For AlInP2 (R3m), the biaxial strain in the (0001) plane is adjusted until the band gap comes to 1.257 eV, within 0.020 eV. The band gap is calculated with PW91 in SIESTA. The crystal structures were relaxed with PBEsol before these calculations. Runs are available only at -3.6, -2.4, -1.2 and 0 %.

The first run, at 0 %, gives 1.383 eV. The starting setting was the most extreme one available. Its value exceeded the target. Settings on the far side do not exist, so the search moved the other way. With -2.4 %, the value is 1.084 eV. A linear estimate from the last two runs puts the target near -1.0 %. The closest setting is -1.2 %, which gives 1.247 eV. The search finished after three runs. The last result is within the tolerance.